Selecting a crystal by minimum direct gap among crystals that contain lead

Which of 10 crystals that contain lead has a minimum direct gap of 2.04 eV, within 0.10 eV? The minimum direct gap is calculated with r2SCAN in VASP 6.6.1, one candidate at a time.

Known values of mean atomic mass for all candidates are as follows.

```
candidate           mean atomic mass (u)
La2ZrPbO6 (R32)                       67
Pb5Se4S (Immm)                       138
PbAs2O6 (P-31m)                       50
Sn2Pb3S5 (C2/m)                      102
Ag2PbO2 (C2/c)                        91
PbBrCl (P4/nmm)                      108
PbTe (NiAs type)                     167
CuPbAsO4 (P-1)                        59
Pb5SeS4 (C2/m)                       124
ZrAl2PbO6 (P4/mmm)                    45
```

For crystals that contain lead, earlier results indicate that the minimum direct gap is mostly smaller where the mean atomic mass is higher, which informs the choice of candidate.

1. First, ZrAl2PbO6 is calculated, giving 3.06 eV.
2. Since the result is too high, La2ZrPbO6 is chosen for its higher mean atomic mass (67 u). It gives 2.09 eV.

This is within the tolerance of the target, so this crystal is the one sought.